## Search over pressure for a given mean nearest-neighbour distance in La2WS6 (R-3)

The aim is to find the pressure at which the mean nearest-neighbour distance of La2WS6 (R-3) comes to 2.469 Å, within 0.001 Å, using PET-OMAD-S calculations in UPET 0.3.1. The accessible settings are limited to 0, 1.5, 3 and 4.5 GPa, and no intermediate values can be run.

A first run at 0 GPa yields 2.478 Å. So far the result is too high, and pressure usually brings the atoms closer together. This points to 1.5 GPa as the next setting, which yields 2.469 Å. This meets the target of 2.469 Å within the tolerance, and no further runs are needed after two runs.